For NbCr2 (cubic Laves), I determine with PET-OMat-S calculations in UPET 0.3.1 the share of Cr replaced by Mo at which the Debye temperature comes to 255.54 K within 5.00 K. Calculations were feasible at 25, 50, 75 and 100 % and at no other setting.

The initial run at 25 % gives a value of 345.29 K.

I began at an extreme of the setting range and obtained a value above the target. That left settings on one side only, and I continued with 50 %, which yielded 321.52 K.

Since the previous step went the right way but not far enough, the next run is at 75 %. The result is 291.03 K.

The last step helped but did not go far enough. A run further on, at 100 %, yields 254.00 K.

The result agrees with 255.54 K within the tolerance, which concluded the search. In total I made four runs.

An interpolation between the runs places exactly 255.54 K near 99.0 %.